Target lattice parameter a of HfI2F2 (Cmmm) reached through the pressure

Calculations with PBE+D3(BJ) in GPAW are used to find the pressure at which HfI2F2 (Cmmm) has a lattice parameter a of 4.154 Å, to within 0.002 Å. Calculations are available for 0, 0.5, 1 and 1.5 GPa only.

The search is started at 0 GPa, which gives 4.166 Å.

It is known that pressure usually shortens the lattice parameters. As the current value is too high, 0.5 GPa is run next and gives 4.154 Å.

With this, the tolerance is satisfied. In total, two runs were made.